# Finding a target change in volume per atom among tellurium-doped crystals that contain phosphorus

We have 12 tellurium-doped crystals that contain phosphorus. We want one whose change in volume per atom is 2.3 %, give or take 0.1 %. The change in volume per atom comes from PET-OMAD-S calculations in UPET 0.3.1, one crystal after another. Here is the distance to the site's neighbours for each candidate, taken from earlier calculations.

```
candidate	crystal structure	defect	mean distance to neighbours (Å)
Ir2P	antifluorite	Te-doped, cell of 24 atoms	2.550
AlIn4Sb2P3	R3m	Te-doped, cell of 30 atoms	2.776
AlGa2As2P	Pm	Te-doped, cell of 24 atoms	2.668
Al2GaAs2P	Cm	Te-doped, cell of 36 atoms	2.665
AlGa3Sb2P2	Cm	Te-doped, cell of 32 atoms	2.693
AlInBiP	Pm	Te-doped, cell of 32 atoms	2.834
B4PN3	Pmm2	Te-doped, cell of 32 atoms	2.078
Al5AsP4	I-4	Te-doped, cell of 40 atoms	2.663
GaInSbP	P3m1	Te-doped, +2% biaxial strain in the (0001) plane, cell of 36 atoms	2.913
AlInSbP	R3m	Te-doped, cell of 28 atoms	2.779
GaP	zinc blende	Te-doped, cell of 32 atoms	2.643
Al4PN3	P3m1	Te-doped, cell of 32 atoms	2.614
```

Earlier results for tellurium-doped crystals that contain phosphorus give a useful rule. A larger distance to the site's neighbours mostly comes with a smaller change in volume per atom. So the distance to the site's neighbours guides the choice. The first candidate is Te-doped AlInSbP. Its change in volume per atom comes out at 0.4 %. Below the target. Next candidate: Te-doped Ir2P, with a smaller distance to the site's neighbours of 2.550 Å. Result: 3.6 %. A straight line through the last two results puts the target at a distance to the site's neighbours of about 2.643 Å. Of the remaining candidates, Te-doped GaP comes nearest (2.643 Å). It gives 2.3 %. This is the crystal we wanted. It took three runs.